This entry searches 10 crystals of space group P3m1 that contain nitrogen for one whose band gap is 0.37 eV to within 0.07 eV. Candidates are calculated one after another with rev-vdW-DF2, using VASP. Atomic positions and cells were taken from a prior relaxation with PBEsol.

For each candidate, the table gives the mean atomic mass, which is known in advance.

<table>
<tr><th>candidate</th><th>mean atomic mass (u)</th></tr>
<tr><td>GaAlN2</td><td>31.2</td></tr>
<tr><td>ScAlInN3</td><td>38.1</td></tr>
<tr><td>ZrHf2MoN4</td><td>75.0</td></tr>
<tr><td>YAlN2</td><td>36.0</td></tr>
<tr><td>Ti2Nb3WN6</td><td>53.5</td></tr>
<tr><td>Ti2Nb3VN6</td><td>42.5</td></tr>
<tr><td>ZrTi2Nb3N6</td><td>45.8</td></tr>
<tr><td>GaInN2</td><td>53.1</td></tr>
<tr><td>Ti2Nb3CrN6</td><td>42.5</td></tr>
<tr><td>YGaN2</td><td>46.7</td></tr>
</table>

Within crystals of space group P3m1 that contain nitrogen, previous results suggest that a higher mean atomic mass usually comes with a smaller band gap, so the mean atomic mass serves as a guide.

The crystal ZrHf2MoN4 comes first, and its band gap turns out to be 0.00 eV.

That is too low, so a crystal with a lower mean atomic mass is chosen next: Ti2Nb3WN6, whose mean atomic mass is 53.5 u. It gives 0.00 eV.

Since the result lies below the target, the next candidate should have a lower mean atomic mass. The crystal YGaN2, with 46.7 u, gives 0.92 eV.

By a linear estimate from the last two results, the target corresponds to a mean atomic mass near 50.8 u. The closest remaining candidate is GaInN2 (53.1 u), which yields 0.34 eV.

This meets the target of 0.37 eV within the tolerance, so this crystal is the match, after four runs.